## K6ZnTe4 (P6_3mc): finding the biaxial strain in the (0001) plane that gives the wanted band gap

The band gap of K6ZnTe4 (P6_3mc) should come to 1.89 eV (tolerance 0.01 eV). The biaxial strain in the (0001) plane is varied, and each setting is calculated with AM05 in SIESTA. The crystal structures were relaxed beforehand with PBE. Runs can be done only at -2, -1, 0, +1 and +2 %.

At +2 % the result is 1.70 eV.

With the first run at the end of the range and the result too low, the search can only go one way. +1 % comes next and gives 1.76 eV.

The last two runs, joined by a straight line, put the target near −1.2 %. Next is −1 %, the nearest available, with 1.89 eV.

Result accepted: −1 % gives 1.89 eV, close enough to 1.89 eV, after three runs.